My aim was to find a crystal among 9 crystals of space group Pm-3m with an effective hole mass of 0.24 mₑ, allowing a deviation of 0.04 mₑ. Each candidate was calculated separately with PBEsol in GPAW.

Earlier calculations give the band gap for every candidate. I list them below.

| candidate | band gap (eV) |
|---|---|
| Ba3PbS4 | 1.635 |
| Ca4SeO3 | 2.640 |
| K3TeF | 2.482 |
| Ca3BiCl3 | 1.674 |
| Ca3ZnO4 | 1.141 |
| K3IO | 1.120 |
| Ca3PN | 0.738 |
| Ca3AsN | 0.661 |
| Na4H3F | 3.664 |

For crystals of space group Pm-3m, earlier results suggest that the effective hole mass is mostly larger when the band gap is larger. I used this rule to pick candidates.

The search started with Ca3BiCl3, whose effective hole mass turned out to be 0.32 mₑ.

To bring the result down, I went to Ba3PbS4, which has a smaller band gap (1.635 eV). Its result was 0.22 mₑ.

That meets the target of 0.24 mₑ within the tolerance, so this is the crystal I wanted, found after two runs.